Problem: determine the pressure that gives PbTiO3 (cubic perovskite) a shortest interatomic distance of 1.842 Å ± 0.007 Å. Method: PBE, as run in the unnamed code. Only the settings -2, -1, 0, 1.8, 9, 18, 30, 45 and 60 GPa can be computed.

At 18 GPa, the starting point, the result is 1.927 Å. Result so far: too high. Physical basis for the next step: pressure usually brings the atoms closer together. Next setting: 30 GPa, giving 1.899 Å.

A straight line through the last two runs reaches the target at about 54.4 GPa. The nearest available setting is 60 GPa, which gives 1.846 Å. This is within the tolerance, so the search ends.